**Share of N replaced by C required for a given density of HfTi2Nb3N6 (C2/m)**

The objective is a density of 7.90 g/cm³ for HfTi2Nb3N6 (C2/m), to within 0.04 g/cm³, by adjusting the share of N replaced by C. Each run is a MACE-MPA-0 calculation in MACE. Calculations are available only at the following settings: 0, 16.7, 50, 83.3 and 100 %.

An initial run is made at 83.3 % and gives 7.83 g/cm³. This is below the target. As a single run does not show in which direction to move, a second run is made at 100 %. It gives 7.72 g/cm³.

The last step went in the wrong direction, so the next run is made at 16.7 %, on the other side. It gives 8.18 g/cm³. Since the target is bracketed by the runs at 16.7 % and 83.3 %, an intermediate setting of 50 % is chosen. The result is 8.03 g/cm³. The target of 7.90 g/cm³ lies between the results for the neighbouring settings 50 % and 83.3 %, but neither result is within the tolerance. The closest is 83.3 %, with 7.83 g/cm³. A straight line between the two results reaches the target at about 72 %.

For reference, the complete set of runs is tabulated below in the sequence in which they were carried out.

```
share replaced (%)	density (g/cm³)
83.3	7.83
100	7.72
16.7	8.18
50	8.03
```